Problem: at which biaxial strain in its plane does the mean nearest-neighbour distance of BiSbSe3 (single layer) reach 2.8327 Å, within 0.0020 Å? We answer this with calculations using PBEsol in VASP. Only the settings 0, +1.2, +2.4 and +4.8 % are available for the calculations.

We begin at 0 %. The result is 2.8278 Å. The value so far is too low. We know that stretching a crystal usually moves its atoms apart. This tells us which side to search. The next setting is +1.2 %, and it gives 2.8368 Å. No available setting meets the tolerance. The target 2.8327 Å falls between the results for 0 % and +1.2 %, which are neighbours. We report +1.2 % as the closest, giving 2.8368 Å. Linear interpolation puts the target near +0.7 %.